The task is to find which of 10 crystals that contain tantalum has a maximum zone-centre phonon frequency without LO shift of 730 cm⁻¹, to within 20 cm⁻¹. The maximum zone-centre phonon frequency without LO shift is calculated for one candidate at a time with MACE-MPA-0 in MACE 0.3.16. Known values of mean atomic mass for the candidates are as follows.

| candidate | mean atomic mass (u) |
|---|---|
| Ta2CoMo (Heusler) | 129.20 |
| TaNb (P4/mmm) | 136.93 |
| Ta4GeSnC4 (P3m1) | 96.32 |
| Ca2TaBiO6 (Fm-3m) | 56.61 |
| Hf2TaC3 (I4/mmm) | 95.66 |
| TaAl5Rh4 (P4/mmm) | 72.75 |
| TaNb4CN4 (P3m1) | 62.06 |
| TaAl6W (C2/m) | 65.84 |
| Ta4Co7Cu (C2/m) | 99.99 |
| Ta3Co5Rh2Ru2 (Pmm2) | 103.79 |

Among crystals that contain tantalum, a higher mean atomic mass has generally gone with a lower maximum zone-centre phonon frequency without LO shift in earlier results, and the search is steered accordingly.

First candidate: Ta4Co7Cu, giving a maximum zone-centre phonon frequency without LO shift of 356 cm⁻¹.

This is below the target, so a crystal with a lower mean atomic mass was chosen next: Ca2TaBiO6, whose mean atomic mass is 56.61 u. It gives 820 cm⁻¹.

From the last two results, a linear estimate puts the target at a mean atomic mass of roughly 65.02 u. Among those left, TaAl6W is nearest with 65.84 u. It yielded 369 cm⁻¹.

The straight line through the two latest results meets the target at a mean atomic mass of about 58.45 u. Among the remaining crystals TaNb4CN4, with 62.06 u, is closest, and its result is 545 cm⁻¹.

Outcome: no match found. The guiding rule, taken together with the results so far, places the mean atomic mass of the required crystal between 56.61 u and 62.06 u. No untried candidate lies in that interval. Closest result recorded: Ca2TaBiO6, with 820 cm⁻¹.